Which of these 11 crystals that contain phosphorus comes to a volume per atom of 23.98 Å³, within 0.40 Å³? Each is calculated in turn with r2SCAN using VASP.

The table below gives the known mean atomic mass of every candidate.

| candidate | structure | mean atomic mass (u) |
|---|---|---|
| MgCo6P4 | P-6m2 | 46 |
| Ga5SbAs3P | Cm | 73 |
| In3As2P | Imm2 | 88 |
| NiSi2P3 | Imm2 | 35 |
| Ga3In3As5P | Pmm2 | 80 |
| Ga6As3P2N | P3m1 | 60 |
| AgAu2PSe4 | I-42m | 106 |
| Al7GaP4N4 | P1 | 27 |
| Au4AsP5 | Cm | 102 |
| Y3InP2N2 | P4/mmm | 59 |
| Al3Ga3As4P2 | P1 | 54 |

Earlier results for crystals that contain phosphorus show that those with a higher mean atomic mass mostly have a larger volume per atom. This guides the choice among the candidates.

1. We begin with Y3InP2N2. Its volume per atom comes out as 18.70 Å³.
2. The result is below the target. We turn to In3As2P, whose mean atomic mass is higher at 88 u, and obtain 27.54 Å³.
3. Based on a straight line through the last two values, the target lies at a mean atomic mass of approximately 76 u. The closest candidate not yet calculated is Ga5SbAs3P, at 73 u, and its result is 23.34 Å³.
4. A straight line through the last two results puts the target at a mean atomic mass of about 75 u. Of the remaining candidates, Ga3In3As5P comes nearest, with 80 u, and it gives 25.06 Å³.

No crystal meeting the condition was found in four runs. Taken together with the guiding rule, the results narrow the wanted mean atomic mass to the interval between 73 u and 80 u. The untried candidates all lie outside it, so the search ends. The closest value obtained was 23.34 Å³, for Ga5SbAs3P.